For ZrSi2GeO8 (P2/m), we vary the biaxial strain in the (100) plane and calculate the minimum direct gap with LDA in SIESTA until it meets 1.170 eV, within 0.008 eV. The crystal structures come from a prior relaxation with PBE. Our setup supports runs at -2, -1, 0, +1 and +2 % only.

The search begins at 0 %, with a result of 1.216 eV. The value lies above the target. A single run gives no direction, so we try -2 % next and obtain 1.152 eV.

A straight line through the two latest results meets the target near -1.4 %, so the next run uses -1 % and returns 1.173 eV. This value falls within the tolerance, and the search concludes.